Task: among 11 crystals that contain zinc, find one with a volume per atom of 9.95 Å³, within 0.60 Å³. Each candidate is calculated separately with r2SCAN in the unnamed code.

The following table gives the mean atomic mass, which is known in advance for all candidates:

```
candidate,structure,mean atomic mass (u)
Zn5Cd2Se7,R3m,79
CaZnO2,P-6m2,34
ZnAlPSe,R3m,51
Zn2Cd2SeS3,R3m,66
Zn2CdO3,P3m1,49
Y3Zn2Pd,P4/mmm,84
KErZnH6,P3m1,31
Zn6Te2Se3S,P1,76
ZnF2,rutile,34
MgZn4O5,C2/m,37
Zn4Te3Se,Pm,90
```

The choice is guided by earlier results for crystals that contain zinc, where a larger volume per atom is mostly found together with a higher mean atomic mass. As a first candidate, ZnAlPSe gives 21.48 Å³. Since the result is too high, we pick a crystal with a lower mean atomic mass, namely KErZnH6 (31 u), and get 10.34 Å³. The search among the candidates therefore ends with this crystal, whose result lies within the tolerance.